We look for an elastic constant C12 of 40.58 GPa, within 3.00 GPa, among 9 crystals that contain lanthanum. The elastic constant C12 is calculated with r2SCAN in the unnamed code, one candidate at a time. Here is the formation energy of each candidate, as found in earlier calculations.

| candidate | structure | formation energy (eV/atom) |
|---|---|---|
| La3TeS2 | I4/mmm | -2.1572 |
| BaLaZr2O6 | Fm-3m | -3.4627 |
| KLaZr2O6 | P4/mmm | -3.4830 |
| LaYAl2O6 | P4/mmm | -3.5657 |
| LaRh2 | cubic Laves | -0.7348 |
| LaGa3 | Cu3Au type | -0.4673 |
| KLaZr2O6 | Fm-3m | -3.3798 |
| LaScPb | I4/mmm | -0.6607 |
| KLaTi2O6 | Fm-3m | -3.3031 |

To choose, we use what earlier results show for crystals that contain lanthanum. Those with a higher formation energy mostly have a lower elastic constant C12.

We begin with KLaZr2O6 (P4/mmm) and get 73.17 GPa.

Too high. The next candidate should have a higher formation energy. We choose KLaTi2O6, whose formation energy is -3.3031 eV/atom, and get 116.21 GPa.

The rule of thumb fails for KLaTi2O6. Its result is further from the target. Other things matter besides the formation energy. We go on. We are above the target. So we look for a higher formation energy. LaGa3, at -0.4673 eV/atom, gives 39.44 GPa.

It meets the target within the tolerance. We have found our crystal.